Adjusting the biaxial strain in the (0001) plane to obtain a target strain normal to the plane for AlB2PN2 (P3m1)

We searched for the biaxial strain in the (0001) plane that brought the strain normal to the plane of AlB2PN2 (P3m1) to -0.52 %, within 0.06 %, using PBEsol calculations performed with VASP. The grid of settings comprised -1.5, -0.75, +0.75 and +1.5 % only.

At -0.75 %, the initial calculation yielded 0.22 %.

Because a crystal that is stretched in a plane usually gets thinner across it, and the result up to that point was too high, +0.75 % was chosen next. It gave -0.23 %.

The straight line through the previous two runs crossed the target at about +1.72 %. At +1.5 %, the setting nearest to this, the value was -0.54 %.

With this result inside the tolerance, the search ended.